Search over 12 crystals of three elements for a formation energy of -2.10 eV/atom, to within 0.10 eV/atom. Calculations: PBE+U in VASP 6.6.1, one crystal at a time. From previous calculations, the volume per atom of each candidate is as follows.

```
candidate  structure  volume per atom (Å³)
Ni4OF6        P6_3mc                 10.69
Gd2Mg2Al        Fdd2                 26.38
BeFe2O4         Pnma                  9.69
V3Sb2O8       P2_1/c                 15.42
Mn5In3O14       P31m                 14.02
Lu3Mn2O7      I4/mmm                 12.13
K2V4O9          C2/m                 13.56
EuFe10Mo2       Immm                 13.51
FeSbO3           R3c                 13.36
Eu3GaCo3        Cmcm                 21.88
EuGa2Cu4      I4/mcm                 16.65
GdAgSi2         C2/m                 19.82
```

In earlier results for crystals of three elements, a higher formation energy was mostly found together with a larger volume per atom. This steers the choice.

1. Run 1: Gd2Mg2Al, with a formation energy of -0.11 eV/atom.
2. The value is too high, so the next pick has a smaller volume per atom. EuGa2Cu4, with 16.65 Å³, gives -0.23 eV/atom.
3. Since the last result is too high, tried BeFe2O4 (a smaller volume per atom, 9.69 Å³) and got -2.10 eV/atom.

Match found: this is the crystal that was looked for. Search closed.